Target: mean nearest-neighbour distance of BaSrRu2O6 (Fm-3m) equal to 2.1421 Å ± 0.0030 Å, varying the biaxial strain in the (001) plane. Method: SevenNet-0, run in SevenNet 0.13.0. The set of permitted settings is restricted to -4.5, -3, -1.5 and 0 %.

Starting at 0 %, the result is 2.1793 Å.
The setting -1.5 % is chosen next, since the value so far is too high and stretching a crystal usually moves its atoms apart. The calculation at -1.5 % gives 2.1604 Å.
From the last two runs a linear estimate gives about -3.0 %, so the next run is at -3 %, the nearest setting to it. It returns 2.1419 Å.
The tolerance is met, and no further runs are needed. The search took three runs.